## Adjusting biaxial strain in the (001) plane to reach a target mean nearest-neighbour distance in ScTaAl2 (Pmn2_1)

The aim is to find the biaxial strain in the (001) plane that brings the mean nearest-neighbour distance of ScTaAl2 (Pmn2_1) to 2.624 Å, within a tolerance of 0.003 Å. The calculations are carried out with PBEsol in GPAW. It should be recorded that runs were possible at -2, -1, 0, +1 and +2 % and at no other settings.

The first run, at 0 %, gave 2.637 Å.

The present result is too high, and because stretching a crystal usually moves its atoms apart, the appropriate side of the range is clear. The next run, at −1 %, returned 2.624 Å.

This result falls within the accepted tolerance around the target of 2.624 Å. No further setting was tested.